One at a time, 10 crystals of space group P3m1 are calculated with PET-MAD-S 1.6 in UPET until one gives a longitudinal speed of sound of 8.11 km/s within 0.20 km/s.

Previously calculated values of the volume per atom for all candidates are collected in the table that follows.

| candidate | volume per atom (Å³) |
|---|---|
| AlInSbN | 21.567 |
| Ta3MoC2 | 13.455 |
| NbSi3C4 | 11.293 |
| CdSnPbSe3 | 26.562 |
| Zn2TeSe | 25.628 |
| Hg4TeSe2S | 30.241 |
| AlBSbP | 19.517 |
| Cu6TeSeS4 | 18.766 |
| MgZnPbS3 | 19.936 |
| Sn5PbC6 | 16.450 |

Earlier results for crystals of space group P3m1 indicate that those with a larger volume per atom mostly have a lower longitudinal speed of sound, which is used to guide the search. For AlInSbN, the first candidate, the calculated longitudinal speed of sound is 4.59 km/s. A smaller volume per atom is needed, and NbSi3C4 (11.293 Å³) is calculated next, returning 9.56 km/s. A straight line through the last two results puts the target at a volume per atom of about 14.290 Å³. Closest among those left is Ta3MoC2 (13.455 Å³), which gives 5.35 km/s. The search concluded without a match. Based on the results obtained and the rule guiding the selection, the desired crystal should have a volume per atom between 11.293 Å³ and 13.455 Å³, yet none of the remaining untried candidates falls within this range. The closest computed value, 9.56 km/s, was found for NbSi3C4.